### Searching crystals of space group P6/mmm for a target density

We search 8 crystals of space group P6/mmm for a density of 13.0 g/cm³, within 0.3 g/cm³, calculating one candidate at a time with WC in GPAW.

The mean atomic mass of each candidate is already known and listed below.

```
candidate  mean atomic mass (u)
CrB2                       24.5
MoB2                       39.2
LaGa2Pt3                  143.9
MgB2                       15.3
WB2                        68.5
TiB2                       23.2
CaPd5                      95.4
FeB2                       25.8
```

Earlier results for crystals of space group P6/mmm show that those with a higher mean atomic mass mostly have a higher density. This guides the choice among the candidates. For CrB2, calculated first, the result is 5.5 g/cm³. The result is below the target. We turn to CaPd5, whose mean atomic mass is higher at 95.4 u, and obtain 9.0 g/cm³. To raise the result, we choose LaGa2Pt3, whose mean atomic mass of 143.9 u is higher. The calculation gives 13.2 g/cm³. That settles the search: this crystal is the one wanted.